We look for the share of Ga replaced by Sc at which Ga3InO6 (R3) has a volume per atom of 10.369 Å³, within 0.070 Å³. All runs use PBEsol in the unnamed plane-wave code. At present, runs can be done only at 0, 33.3, 66.7 and 100 %.

Starting at 100 % gives 11.826 Å³.
Result of the first run: too high, at the end of the range of settings. The search therefore continues on the one remaining side, with 33.3 %, which gives 10.885 Å³.
Still short of the target after a step in the right direction. The next run, at 0 %, gives 10.399 Å³.
That lies within tolerance of the target of 10.369 Å³. The search ends after three runs.

The runs described above are collected below in the order they were carried out.

| share replaced (%) | volume per atom (Å³) |
|---|---|
| 100 | 11.826 |
| 33.3 | 10.885 |
| 0 | 10.399 |